**Adjusting the biaxial strain in the (0001) plane to obtain a chosen band gap for MgZnSe2 (P3m1)**

The aim of this part is to find the biaxial strain in the (0001) plane at which the band gap of MgZnSe2 (P3m1) reaches 1.511 eV, to within 0.010 eV, using PBE calculations in VASP. Only the settings 0, +0.8, +1.6 and +2.4 % were available for the runs.

The search begins at 0 %, where the result is 1.552 eV. Run one used an end setting and came out too high. That leaves settings on one side only. Next is +0.8 %, which gives 1.506 eV. This is close enough to the target of 1.511 eV, so the search ended after two runs.